### Which biaxial strain in the (0001) plane gives B6P (R-3m) the right lattice thermal conductivity at 300 K

At which biaxial strain in the (0001) plane does B6P (R-3m) reach a lattice thermal conductivity at 300 K of 154.6 W/(m K), within 3.0 W/(m K)? We answer that by running PBEsol calculations in GPAW. We can only run it at -1.2, 0, +1.2 and +2.4 %, so those are the settings to pick from.

We start at 0 % and get 199.9 W/(m K). That's too high, and from one run we can't tell which way to go, so we try +2.4 %. It gives 155.8 W/(m K). That's within the tolerance of the target, so we can stop here.